### Target band gap of Ba2ZnMoO6 (Fm-3m): search over pressure

For Ba2ZnMoO6 (Fm-3m), the pressure is to be found at which the band gap equals 2.254 eV to within 0.009 eV. The question is answered by calculations with PBE, using the unnamed plane-wave code. No settings other than 0, 4, 8, 12 and 16 GPa were considered in the calculations.

At 12 GPa, the first run yields 2.165 eV. The value is too low. Since one run does not show which way to go, a second run is made at 4 GPa. It gives 2.252 eV. This value lies within the tolerance, so the search was concluded after two runs.